CsAuBr2Cl (Cm): locating the biaxial strain in the (100) plane that yields a chosen minimum direct gap

Using PBEsol in SIESTA 5.4.2, runs on CsAuBr2Cl (Cm) are made at several values of biaxial strain in the (100) plane until the minimum direct gap comes to 0.37 eV, within 0.01 eV. Calculations could be carried out only at the following settings: -1, 0, +1 and +2 %.

Starting at 0 %, the calculation yielded 0.29 eV. As the value is too low and the direction is not yet known, a second point was calculated at −1 %. The result was 0.21 eV. A linear estimate from the last two results places the target near +1.0 %. The run at +1 %, the closest setting available, gave 0.37 eV. The target is thus met within the tolerance, and the search concludes.

A complete record of the runs, arranged in the order in which they were performed, is given below.

```
strain (%),minimum direct gap (eV)
0,0.29
-1,0.21
1,0.37
```